The target is a mean nearest-neighbour distance of 2.4369 Å for TiMoS4 (P-6m2), within 0.0020 Å. The setting to vary is biaxial strain in the (0001) plane. Each run uses PBE+D3(BJ) in GPAW. The settings at which a calculation may be performed are restricted to -3, -1.5, 0, +1.5 and +3 %.

The first result is 2.4098 Å. It comes from the run at 0 %. So far the result was too low. It is known that stretching a crystal usually moves its atoms apart. That pointed to +1.5 % as the next setting. The run gave 2.4232 Å. A straight line through the last two runs reaches the target at about +3.0 %. The nearest available setting is +3 %. It gives 2.4365 Å. The target is met within the tolerance. That ends the search after three runs.